Using PBE in VASP, we calculate the minimum direct gap of 12 crystals of four elements one by one until a value of 2.10 eV, within 0.07 eV, turns up. The candidates and their volume per atom, as found in earlier calculations, are these:

```
candidate   structure  volume per atom (Å³)
Ca2ZrTeO6        C2/m                13.909
Li4PdPtF12       R-3m                14.298
HfTiSi2O8       I-4m2                10.502
Ba2LaNbS6        C2/m                27.453
ScAl2GaN4        R-3m                 9.555
Sr2MgMoO6        I4/m                12.645
Hf2SeSF4       P4/mmm                21.420
ZnCdSeS            Pm                24.734
TiMoBi2O8          C2                13.520
VBi2AsO8          I-4                13.129
Na2TaSbO6         R-3                12.046
Sr2ScTaO6        Amm2                13.688
```

The choice is guided by earlier results for crystals of four elements, where a larger volume per atom mostly went along with a smaller minimum direct gap. Candidate one: ZnCdSeS. Result: 0.83 eV. That's too low, so next is a crystal with a smaller volume per atom: Ca2ZrTeO6, at 13.909 Å³. It gives 2.09 eV. That matches the target within the tolerance. This crystal is the one we were looking for.